This search looks for the strain along [100] under uniaxial stress at which Ta2W3 (Fmmm) has a uniaxial stress of −5.9 GPa, within 0.5 GPa. Each run uses PET-OMat-S in UPET. Runs are available only at -2, -1, +1 and +2 %.

The first run, at +2 %, gives 5.2 GPa. The last result was too high. The next setting was chosen on the side indicated by a known effect. That effect is that more stretching needs more tensile stress. With −1 %, the value is −2.8 GPa. From a straight line through the last two runs, the target lies at about −2.2 %. At −2 %, the nearest setting, the result is −5.7 GPa. This value lies close enough to the target of −5.9 GPa. The search is complete.